# Screening crystals of space group Pnnm for a given band gap

Among 8 crystals of space group Pnnm, we look for one with a band gap of 2.01 eV, within 0.04 eV. Each candidate is calculated in turn with HSE06 in VASP.

Known from earlier work, the mean nearest-neighbour distance of each candidate is shown below.

| candidate | mean nearest-neighbour distance (Å) |
|---|---|
| LaAuSe2 | 2.5889 |
| LaAuO2 | 2.1145 |
| CN | 1.4242 |
| LaAuS2 | 2.4638 |
| Mg2C3 | 1.6678 |
| LaAuTe2 | 2.7652 |
| Ba2SO | 2.7687 |
| SiN | 1.7355 |

Within crystals of space group Pnnm, earlier results link a larger mean nearest-neighbour distance to a smaller band gap in most cases. This points the search to the next candidate.

For LaAuO2, calculated first, the result is 3.38 eV. The last value is too high. A larger mean nearest-neighbour distance points to LaAuTe2, at 2.7652 Å, which gives 2.00 eV. This crystal is therefore the one sought, and the search ends after two runs.